For Si2GeC (Pm), which pressure gives a volume per atom of 15.608 Å³, within 0.030 Å³? Each run is a PW91 calculation in SIESTA 5.4.2. The calculations can be done at 0, 1.5, 3 and 4.5 GPa and at no other setting.

At 0 GPa, the first run gives 16.007 Å³.

Because pressure lowers the volume per atom and the current value is too high, the next setting to try is 3 GPa. This yields 15.606 Å³.

The target was 15.608 Å³. This result is within the tolerance, so the search ends.

The runs, interpolated, place exactly 15.608 Å³ near 2.99 GPa.